Electron affinity among films with (11-20) faces

Our aim was to find a candidate among 12 films with (11-20) faces with an electron affinity within 0.09 eV of 3.58 eV. The calculations were done one crystal at a time in the unnamed code with HSE06. For the crystal structures we relied on a previous relaxation done with PBEsol. Earlier calculations give us the band gap of each candidate, listed in the following table.

| candidate | crystal structure | film | band gap (eV) |
|---|---|---|---|
| Gd2O3(11-20) | P-3m1 | 7.4 Å | 3.68 |
| ScGaO3(11-20) | R3c | 10.3 Å | 4.85 |
| Mg2ZnO3(11-20) | P-3m1 | 9.0 Å | 2.94 |
| MgZnCdP2(11-20) | – | 8 Å, Cd at the surface | 1.01 |
| MgPbO3(11-20) | R3c | 8.1 Å | 2.10 |
| GaIn3AsN3(11-20) | P3m1 | 5.4 Å | 0.64 |
| Al2SbP(11-20) | R3m | 18.5 Å | 0.88 |
| CsVBr3(11-20) | P6_3/mmc | 14.9 Å | 2.54 |
| LiCuBrCl(11-20) | P3m1 | 15.5 Å | 3.59 |
| AlGa2SbAs2(11-20) | P3m1 | 8.2 Å | 1.39 |
| K2ZnCdBi2(11-20) | P-6m2 | 7.2 Å | 0.77 |
| Cd2H2BrClO2(11-20) | P3m1 | 3.7 Å | 4.81 |

For films with (11-20) faces, a larger band gap usually goes along with a smaller electron affinity, based on earlier results. This helped us choose the next candidate.

For ScGaO3(11-20), our first candidate, we get an electron affinity of 3.13 eV.

The result is too low. Cd2H2BrClO2(11-20), with a band gap of 4.81 eV, is a candidate with a smaller band gap, and it gives 3.54 eV.

This crystal fits the target of 3.58 eV, and the search ends after two runs.